Finding the strain along [100] under uniaxial stress that gives MnAlFeAs (P2_1) a chosen density

The aim here is to find the strain along [100] under uniaxial stress at which the density of MnAlFeAs (P2_1) reaches 6.985 g/cm³, to within 0.008 g/cm³. This was done with calculations using PBEsol in Quantum ESPRESSO 7.5. For this part of the report, the only settings that could be modelled were -1, 0, +1 and +2 %.

The search began with a run at -1 %, giving 7.077 g/cm³. It is known that stretching a crystal usually lowers its density. As the result up to this point was too high, this pointed towards +1 %, which gave 7.007 g/cm³. A linear estimate based on the last two runs gives about +1.6 %. The nearest available setting is +2 %, and there the result is 6.969 g/cm³. None of the available settings met the tolerance. The target, 6.985 g/cm³, lies between the results for +1 % and +2 %, two neighbouring settings, and +2 % comes closest with 6.969 g/cm³. Drawing a straight line between the two results gives an estimate of about +1.6 % for the target.

A summary of each run, in the sequence in which they were made, is given in the table below.

```
strain (%),density (g/cm³)
-1,7.077
1,7.007
2,6.969
```